Using SCAN in GPAW 26.7.0, I went through 9 crystals of the NiAs type one at a time to find one with a Fermi velocity of 11.6 ×10⁵ m/s, allowing 0.2 ×10⁵ m/s. The crystal structures had been relaxed with PBEsol before these calculations.

For every candidate the mean atomic mass was already available, as listed below.

```
candidate  mean atomic mass (u)
TiSb                       84.8
TiAs                       61.4
IrSn                      155.5
AuSn                      157.8
LiAs                       40.9
NbC                        52.5
FeO                        35.9
FePd                       81.1
TaAs                      127.9
```

In earlier results for crystals of the NiAs type, the Fermi velocity was mostly higher when the mean atomic mass was higher, which I used to pick the next candidate. The search began with FeO, for which I got 1.7 ×10⁵ m/s. Since the value was too low, I went for AuSn, with a higher mean atomic mass of 157.8 u. It came out at 11.6 ×10⁵ m/s. With this crystal inside the tolerance, the search was complete after two runs.